This brief records a search among 13 films that contain silicon for a minimum direct gap of 3.7 eV (tolerance 0.1 eV). Each candidate is calculated in turn with GPAW at the PBEsol level. The mean nearest-neighbour distance of each candidate is known from earlier calculations and is listed below.

| candidate | crystal structure | film | mean nearest-neighbour distance (Å) |
|---|---|---|---|
| ZnSiAs2(110) | I-42d | 7.9 Å | 2.36 |
| MoSi3C4(11-20) | P3m1 | 4.6 Å | 1.84 |
| Al2CuSiN4(11-20) | P-6m2 | 6.3 Å | 1.82 |
| SiO2(001) | P4_12_12 | 8.7 Å | 1.60 |
| Mg2Si(110) | antifluorite | 8.9 Å | 2.69 |
| Si4GeC(100) | Imm2 | 3.6 Å | 2.06 |
| ZrSiC2(11-20) | R3m | 6.6 Å | 1.92 |
| Al4SiO8(001) | C2/m | 7.4 Å | 1.78 |
| SiGeN2O(100) | P2_1 | 14.4 Å | 1.70 |
| HfSiO4(100) | P-42_1m | 6.7 Å | 1.71 |
| SiCO4(110) | C222_1 | 4.4 Å | 1.43 |
| Si2GeC(100) | Pmn2_1 | 8.2 Å | 2.00 |
| Si2Ge3C(010) | Cm | 7.2 Å | 2.05 |

For films that contain silicon, previous results indicate that the minimum direct gap is mostly smaller where the mean nearest-neighbour distance is larger. The choice of candidates is guided accordingly. Calculation begins with Si2GeC(100), which gives 0.5 eV. Since the value falls short of the target, the next candidate has a smaller mean nearest-neighbour distance. This is SiCO4(110) (1.43 Å), which yields 6.4 eV. On a linear estimate from the last two results, a mean nearest-neighbour distance of roughly 1.69 Å is required. The nearest remaining candidate is SiGeN2O(100), at 1.70 Å, which yields 3.1 eV. Drawing a straight line through the last two points gives a mean nearest-neighbour distance of approximately 1.65 Å. Among the candidates not yet calculated, SiO2(001) (1.60 Å) is nearest, and it gives 3.6 eV. Since the value is sufficiently close to the target of 3.7 eV, this is the crystal that was being looked for. The search required four runs.